For In2TeSe (Fmmm), runs with r2SCAN in VASP search for the biaxial strain in the (010) plane that brings the volume per atom to 30.230 Å³, within 0.040 Å³. Sampling is restricted to -2.25, -1.5, -0.75 and 0 %, with nothing in between.

With 0 % as the starting point, the value is 31.120 Å³.
Next is -1.5 %, chosen because stretching a crystal usually gives it more volume and the value so far is too high. It gives 30.532 Å³.
Following a straight line through the last two runs leads to about -2.27 %. At -2.25 %, nearest to that, the result is 30.257 Å³.
The target of 30.230 Å³ is met within the tolerance, and the search is complete after three runs.